The question is at which pressure the volume per atom of TiOF2 (P4/mmm) reaches 13.28 Å³, within 0.02 Å³, and LDA calculations in VASP are used to find it. Runs are only possible at 0, 1.5, 3, 4.5 and 6 GPa, so the answer has to come from one of those settings.

A first calculation at 1.5 GPa comes out at 13.42 Å³. The value so far is too high, and since pressure lowers the volume per atom, the next setting to try is 4.5 GPa, which gives 13.17 Å³. Following a linear estimate based on the last two runs, the target lies near 3.2 GPa. The nearest available choice, 3 GPa, gives 13.29 Å³. The result is within the tolerance, which ends the search after three runs.